So here's the problem: of 12 films with (10-10) faces that contain germanium, which one has a work function of 4.590 eV, to within 0.070 eV? We'll compute the work function one candidate at a time, with PBE in GPAW. We can start from what earlier calculations tell us, namely the mean nearest-neighbour distance of each candidate:

\begin{tabular}{lrrr}
\hline
candidate & crystal structure & film & mean nearest-neighbour distance (Å) \\
\hline
Pt2Ge(10-10) & P-62m & 17.8 Å & 2.508 \\
Ba3Al3SiGe2(10-10) & R32 & 8.7 Å & 2.836 \\
ZrGe(10-10) & – & 10 Å, Ge at the surface & 2.731 \\
GeSn(10-10) & NiAs type & 10.7 Å & 2.878 \\
FeGe(10-10) & P6/mmm & 5.7 Å & 2.428 \\
GeSnF(10-10) & – & 8 Å, H-capped, F at the surface & 2.101 \\
GeSnCl(10-10) & – & 8 Å, H-capped, Cl at the surface & 2.376 \\
Zr3AlGe2(10-10) & – & 10 Å, Al at the surface & 2.744 \\
Ni2Ge3(10-10) & P-3m1 & 10.5 Å & 2.383 \\
Zr3SiGe2(10-10) & – & 10 Å, Si at the surface & 2.714 \\
CuAuGe2(10-10) & P-3m1 & 13.7 Å & 2.541 \\
Fe3Si2Ge(10-10) & – & 7 Å, Ge at the surface & 2.362 \\
\hline
\end{tabular}

So for films with (10-10) faces that contain germanium, the earlier results suggest a rule: when the mean nearest-neighbour distance is larger, the work function is mostly smaller. We use that to pick candidates.

First we calculate GeSnF(10-10). The result is 6.669 eV.

The value is above the target, so we move to ZrGe(10-10), with its larger mean nearest-neighbour distance of 2.731 Å. It gives 4.316 eV.

A linear estimate from the last two results points to a mean nearest-neighbour distance of roughly 2.658 Å. So we take Zr3SiGe2(10-10), whose mean nearest-neighbour distance is 2.714 Å, and get 4.362 eV.

We're under the target, so the next candidate should have a smaller mean nearest-neighbour distance. CuAuGe2(10-10) has 2.541 Å, and it comes out at 4.554 eV.

That is within the tolerance, so this crystal is the one we were looking for, found after four runs.